At which share of Ti replaced by Ta does the maximum zone-centre vibration frequency of TiB2 (P6/mmm) reach 909.70 cm⁻¹, within 4.00 cm⁻¹? PBEsol calculations in Quantum ESPRESSO 7.5 are used to find out. Only 0, 33.3, 66.7 and 100 % can be used as settings for the runs.

Starting from 66.7 % gives 853.37 cm⁻¹. The value is too low, but a single point gives no direction. At 33.3 % the result is 898.00 cm⁻¹. The change was in the right direction but too small, so the next run is at 0 %. It gives 909.80 cm⁻¹. The tolerance is met, and the search concludes.

Below is a list of all runs, from first to last.

```
share replaced (%)  max. vibration at Γ (cm⁻¹)
66.7                                    853.37
33.3                                    898.00
0                                       909.80
```